### Looking through crystals of space group I4/mmm for a given elastic constant C11

I am looking for a crystal among 10 crystals of space group I4/mmm whose elastic constant C11 is 247.60 GPa, within 20.00 GPa. Each candidate is calculated in turn with PBE in CP2K.

Earlier calculations already give the volume per atom for every candidate. These values are collected in the following table.

```
candidate  volume per atom (Å³)
SrIn2Si2                  25.20
Ba2HfTe4                  38.99
WAs2                      19.07
Sr4Sb2O                   31.52
NbGe2                     16.79
YPd2Si2                   17.27
NbMo2                     16.64
TaW2                      16.62
Sc3In2N5                  12.21
TaRe2                     15.85
```

The choice is guided by earlier results for crystals of space group I4/mmm. In these, crystals with a larger volume per atom mostly have a lower elastic constant C11.

YPd2Si2 is calculated first and gives 196.13 GPa. The value falls short, so I move to TaRe2, where the volume per atom is smaller (15.85 Å³). It gives 483.58 GPa. Since the value is too high, a larger volume per atom is needed. NbGe2 has 16.79 Å³ and gives 218.19 GPa. Below target. The next choice is TaW2, with a smaller volume per atom of 16.62 Å³, giving 450.91 GPa. The result is above the target. I turn to a crystal with a larger volume per atom, NbMo2 (16.64 Å³), which gives 410.62 GPa. Summary after five runs: the search found no crystal. With 247.60 GPa as the target, the search rule and the results in hand place the wanted volume per atom between 16.64 Å³ and 16.79 Å³, and no remaining candidate has a value there. The closest result was 218.19 GPa, for NbGe2.